At which biaxial strain in the (001) plane does the mean nearest-neighbour distance of Sr2ZrTiO6 (P4/mcc) reach 2.1454 Å, within 0.0010 Å? I answer this with optB88-vdW calculations in SIESTA. Runs are available at 0, +1, +2 and +3 % and at no other setting.

My first run, at 0 %, gives 2.1276 Å. The current result is too low. I use the fact that stretching a crystal usually moves its atoms apart to choose the side, and run +2 %. The result is 2.1451 Å. Close enough: the search finishes here, after two runs in total.